## Search among crystals of space group Cm for a specified density

The aim of this search is to identify, among 13 crystals of space group Cm, one whose density equals 5.178 g/cm³ to within 0.100 g/cm³. Each candidate was calculated individually with UPET at the PET-OMat-S+D3(BJ) level.

The following table gives the known mean atomic mass for every candidate.

| candidate | mean atomic mass (u) |
|---|---|
| Mg3Zn3Te2Se4 | 70.01 |
| Al6Ga2P7N | 33.26 |
| In4B3P7 | 50.61 |
| In6Te2Se3S | 101.09 |
| Sc2GaIn3N6 | 49.01 |
| W2MoS6 | 72.89 |
| MgGeO3 | 28.99 |
| Cd5PbTeSe3S2 | 99.82 |
| W3MoSe2S6 | 83.15 |
| Mg2Zn4Te3S3 | 65.76 |
| Ga4BiSb3 | 106.64 |
| AlGa3As2P2 | 55.99 |
| Sb2Te2Se | 115.54 |

For crystals of space group Cm, earlier calculations indicate that the density is mostly higher where the mean atomic mass is higher. This relation informed the order in which candidates were examined. The calculation for Mg2Zn4Te3S3, the first candidate, gives 4.396 g/cm³. As the result falls short of the target, we turned to W3MoSe2S6, whose mean atomic mass is higher (83.15 u). The calculated value is 7.617 g/cm³. From the last two results, a linear estimate gives a mean atomic mass of approximately 69.98 u. Among the candidates not yet calculated, Mg3Zn3Te2Se4 (70.01 u) is nearest, and its value is 4.432 g/cm³. A linear estimate from the two most recent results places the target near a mean atomic mass of 73.09 u. The nearest remaining candidate is W2MoS6, with 72.89 u, which yields 6.883 g/cm³. After four runs, the search was stopped without a match. On the basis of the results obtained and the rule used to guide the search, the crystal sought should have a mean atomic mass between 70.01 u and 72.89 u, but none of the untried candidates falls within this range. The closest value found was that of Mg3Zn3Te2Se4, at 4.432 g/cm³.